The aim is the biaxial strain in its plane that brings the band gap of In2SeS (single layer) to 1.456 eV within 0.010 eV. The calculations use PW91 in FLEUR. All structures used here were relaxed beforehand with PBE. Calculations are available only at 0, +0.5, +1 and +1.5 %.

The calculation at 0 %, the starting point, gives 1.532 eV.

Because the first run, at the end of the range, produced a value above the target, the search continued on the only side left. The run at +0.5 % gave 1.460 eV. This result lies within the tolerance, which ends the search after two runs.